At what shear strain between [001] and [010] does the mean nearest-neighbour distance of Y6ScInN8 (C2/m) reach 2.371 Å, to within 0.001 Å? Calculations with SevenNet-l3i5+D3(BJ) in SevenNet answer the question. Any answer has to come from a short list, since runs are available at 0, +1.8, +3.6 and +5.4 % and nowhere in between.

The opening run is made at +3.6 % and returns 2.362 Å. Too low, then. Since one result says nothing about the direction of change, a further run follows at +1.8 %, producing 2.371 Å. That is within the tolerance, so the search stops here.